Finding the biaxial strain in the (010) plane that gives ZrTi3O8 (Cm) a target volume per atom

This section finds the biaxial strain in the (010) plane that gives ZrTi3O8 (Cm) a volume per atom of 12.93 Å³. The tolerance is 0.02 Å³. CHGNet 0.3.0 calculations in the chgnet package are used. Only the settings 0, +1, +2 and +3 % can be used.

At +1 %, the first run gives 12.66 Å³. The current result is too low. It is known that stretching a crystal usually gives it more volume. This points to +3 %, which gives 12.92 Å³. The target is met within the tolerance, and the search is complete.